Among 12 crystals that contain rubidium, we look for a band gap of 2.4 eV within 0.2 eV, running LDA calculations in GPAW for one candidate at a time. We relax the crystal structures with PBE before these calculations. Each candidate comes with a known mean atomic mass, listed below.

```
candidate          mean atomic mass (u)
Rb3Bi (P6_3/mmc)                    116
CsRbLu2Se4 (P1)                     111
RbK5S6 (Amm2)                        39
RbAg3O2 (P-3m1)                      74
RbAlF4 (P4/mbm)                      31
Rb2SnCl6 (Fm-3m)                     56
Rb5H4Cl (I4/mmm)                     47
CsRbLi4Cl6 (C2/m)                    38
RbSb2S4 (P-1)                        65
Rb2O (R-3m)                          62
RbLaAl2Ge2 (Pmm2)                    71
Rb2Sn2O3 (R-3m)                      65
```

For crystals that contain rubidium, earlier results show that the band gap mostly falls as the mean atomic mass rises, with a higher mean atomic mass giving a smaller band gap. This steers the search.

We start with RbAg3O2, which gives 1.2 eV. We are below the target and move to a lower mean atomic mass: Rb2SnCl6, at 56 u, yields 2.3 eV. This crystal meets the criterion, and the search closes.